At which biaxial strain in the (110) plane does the density of C (diamond) reach 3.62 g/cm³, within 0.02 g/cm³? Calculations with GFN1-xTB in tblite 0.8.0 answer this. Only the settings -3, -1.5, 0, +1.5 and +3 % are available for runs.

Run 1 at 0 %: 3.58 g/cm³. It is known that stretching a crystal usually lowers its density. As the value so far is too low, -1.5 % is chosen next and yields 3.68 g/cm³. The search ends without a match: the results for -1.5 % and 0 %, adjacent settings, lie on either side of 3.62 g/cm³, yet both miss the tolerance. 0 % comes closest, giving 3.58 g/cm³. Interpolating linearly between them gives about -0.6 %.